A target substitution energy among phosphorus-doped crystals

Which crystal, of 10 phosphorus-doped crystals, reaches a substitution energy of 6.089 eV, within 0.200 eV? Candidates are calculated singly with SevenNet-l3i5+D3(BJ) in SevenNet. Each candidate's change in volume per atom is already known from earlier calculations, as listed below.

| candidate | crystal structure | defect | change in volume (%) |
|---|---|---|---|
| MoS2 | P6_3/mmc | P-doped, +0.75% biaxial strain in the (0001) plane, cell of 24 atoms | −0.44 |
| Al4TeSeS2 | P3m1 | P-doped, cell of 32 atoms | 1.10 |
| W3MoS8 | Pmm2 | P-doped, cell of 24 atoms | 0.08 |
| Ca3PbO | Pm-3m | P-doped, cell of 35 atoms | 3.43 |
| Ga3InTeSe3 | P3m1 | P-doped, −0.75% biaxial strain in the (0001) plane, cell of 32 atoms | −1.60 |
| ZnGa2S4 | P-42m | P-doped, cell of 28 atoms | −0.28 |
| WMo3Se4S4 | R3m | P-doped, cell of 24 atoms | −0.49 |
| Mo2Se3S | P3m1 | P-doped, cell of 36 atoms | 0.14 |
| MgZnO2 | R-3m | P-doped, cell of 32 atoms | 4.89 |
| Ca3GeO | Pm-3m | P-doped, cell of 40 atoms | 4.87 |

For phosphorus-doped crystals, earlier results link a larger change in volume per atom to a higher substitution energy in most cases, which helps pick the next candidate.

For P-doped Mo2Se3S, the first candidate, the substitution energy comes out as 0.853 eV.

The last result is too low. A larger change in volume per atom points to P-doped Ca3GeO (4.87 %), which gives 6.163 eV.

This crystal meets the target of 6.089 eV, and the search ends after two runs.